### A search among crystals that contain gallium for a chosen band gap

We look among 8 crystals that contain gallium for one with a band gap of 1.5 eV, within 0.1 eV. The band gap is calculated with LDA in Quantum ESPRESSO, one candidate after another. Before these calculations, the structures were relaxed with a different method, PBEsol.

Before the search begins, the mean atomic mass is known for all candidates. The values are listed below.

| candidate | structure | mean atomic mass (u) |
|---|---|---|
| Sc2AlGaN4 | Cm | 30.33 |
| Ga2AsN | P-4m2 | 57.09 |
| GaInSb2 | P3m1 | 107.02 |
| AlGa2InAsP3 | Imm2 | 56.14 |
| GaAlN2 | P4/mmm | 31.18 |
| HfGaCo | P-62m | 102.38 |
| Al2GaInO6 | R3 | 33.45 |
| ScGaInN3 | P3m1 | 45.25 |

The search is guided by a trend seen in earlier results for crystals that contain gallium, namely that those with a higher mean atomic mass mostly have a smaller band gap.

Our first calculation is for Al2GaInO6, and the result is 3.2 eV. This is too high, so the next candidate should have a higher mean atomic mass. We take HfGaCo, with a mean atomic mass of 102.38 u, and obtain 0.0 eV. Since the value is too low, we choose Ga2AsN, which has a lower mean atomic mass of 57.09 u. The calculation yields 0.0 eV. This is too low, so the next candidate should have a lower mean atomic mass. We take ScGaInN3, with a mean atomic mass of 45.25 u, and obtain 1.5 eV. This is close enough to the target of 1.5 eV, so this is the crystal we set out to find.